### A search among sheets that contain tungsten for a given ionisation energy

The search covers 11 sheets that contain tungsten, with an ionisation energy of 6.575 eV, within 0.060 eV, as the aim. One candidate at a time is calculated with PBEsol in VASP 6.6.1. The table below lists the mean nearest-neighbour distance of every candidate, taken from earlier calculations.

| candidate | mean nearest-neighbour distance (Å) |
|---|---|
| WMo3S8 | 2.392 |
| WMo2Te2S4 | 2.455 |
| WMoO4 | 2.025 |
| Cu2WS4 | 2.250 |
| NbReWS6 | 2.392 |
| WMoTeSe3 | 2.551 |
| W2MoTe2Se2S2 | 2.488 |
| W2MoS6 | 2.396 |
| W3MoO8 | 2.032 |
| Nb2WSe6 | 2.557 |
| WTeS | 2.514 |

The choice is guided by earlier results for sheets that contain tungsten, in which the ionisation energy is mostly lower where the mean nearest-neighbour distance is larger.

The search starts with Nb2WSe6, which gives 5.465 eV. This result is too low, so a crystal with a smaller mean nearest-neighbour distance is taken next: Cu2WS4, with a mean nearest-neighbour distance of 2.250 Å. It gives 5.695 eV. The result is too low, which points to a smaller mean nearest-neighbour distance. The next candidate is therefore WMoO4, with a mean nearest-neighbour distance of 2.025 Å, and it gives 6.539 eV. The crystal sought is thus found, its value meeting the target of 6.575 eV within the tolerance.